Pressure of GaN (zinc blende) as a function of biaxial strain in the plane normal to [001]

Calculations with PBE in the unnamed plane-wave code are used to determine the biaxial strain in the plane normal to [001] at which GaN (zinc blende) has a pressure of −3.8 GPa, within 0.3 GPa. Calculations are available only at -2.5, -2, -1.5, -1, -0.5, +0.5, +1, +1.5, +2, +2.5 and +3 %, so the question can be answered only for these settings.

Starting at +1 %, the calculation returns −1.6 GPa. Given that stretching a crystal lowers the pressure in it, and that the present value is too high, the setting +2 % follows. Its result is −3.1 GPa.

Drawing a straight line through the two most recent results puts the target near +2.47 %. The closest setting that can be used, +2.5 %, yields −3.8 GPa. Since the target of −3.8 GPa is met within the tolerance, the search stops here.